# Matching a target work function within films with (110) faces that contain aluminium

The question is which of 11 films with (110) faces that contain aluminium has a work function of 4.15 eV, within 0.02 eV. The work function is calculated with PBEsol in Quantum ESPRESSO 7.5, one candidate at a time.

Input data: the mean nearest-neighbour distance of each candidate, from earlier calculations.

\begin{tabular}{lrrr}
\hline
candidate & crystal structure & film & mean nearest-neighbour distance (Å) \\
\hline
Al2Cu(110) & – & 12 Å, Al at the surface & 2.4769 \\
Ti2TaAl3(110) & Pmmm & 9.2 Å & 2.7539 \\
AlNiCuRh(110) & Pmm2 & 6.4 Å & 2.5020 \\
Al2Pt(110) & antifluorite & 6.3 Å & 2.5034 \\
TiAl(110) & P4/mmm & 12.0 Å & 2.7678 \\
AlInP2(110) & – & 8 Å, Al at the surface & 2.4766 \\
Al3CuRu(110) & I4mm & 4.4 Å & 2.5576 \\
Al2CoRu(110) & P4/mmm & 4.1 Å & 2.4320 \\
AlRe2B2(110) & Cmmm & 11.7 Å & 2.0834 \\
Al2NiCu(110) & P4/mmm & 6.2 Å & 2.4637 \\
AlPt(110) & CsCl type & 4.3 Å & 2.6011 \\
\hline
\end{tabular}

For films with (110) faces that contain aluminium, earlier results link the mean nearest-neighbour distance to the work function. A larger mean nearest-neighbour distance mostly means a smaller work function. Candidates are chosen accordingly. The first candidate is Al3CuRu(110). Its work function comes out as 4.64 eV. Too high. The next pick is TiAl(110), whose mean nearest-neighbour distance is larger, at 2.7678 Å. It gives 4.15 eV. TiAl(110) meets the target with 4.15 eV. The search took two runs.